Search log for Al3In (Pmmm): which share of Al replaced by Ga gives a density of 6.219 g/cm³, with a tolerance of 0.070 g/cm³? Each point is a PBE calculation in GPAW. We can run at 0, 16.7, 66.7, 83.3 and 100 %, with nothing in between.

At 16.7 %, the first calculation returns 4.583 g/cm³.
Below target so far. To find out which way to go, the next run is at 0 % and gives 4.188 g/cm³.
Fitting a straight line to the last pair of runs points to about 86 %. At 83.3 %, the nearest setting on offer, the result is 6.053 g/cm³.
Still short of the target, though the direction was right. Next is 100 %, with 6.397 g/cm³.
Between the neighbouring settings 83.3 % and 100 % the result passes 6.219 g/cm³, but neither run lands within tolerance. Best available is 83.3 % (6.053 g/cm³). Interpolating linearly gives about 91 %.